Finding the biaxial strain in the (0001) plane that gives Mg2Zn3S5 (R3m) the wanted mean nearest-neighbour distance

At which biaxial strain in the (0001) plane does the mean nearest-neighbour distance of Mg2Zn3S5 (R3m) reach 2.326 Å, within 0.002 Å? I ran PET-MAD-S 1.6+D3(BJ) calculations in UPET 0.3.1 to find out. The runs are limited to the following settings: -3, -1.5, 0, +1.5 and +3 %.

Run 1 at 0 % comes out at 2.348 Å. Stretching a crystal usually moves its atoms apart. Given that the value is too high, -1.5 % is the sensible next setting, and it gives 2.338 Å. A linear estimate gives about -3.3 %. The closest available setting is -3 %, with 2.327 Å. This one is inside the tolerance, and the search ends with three runs.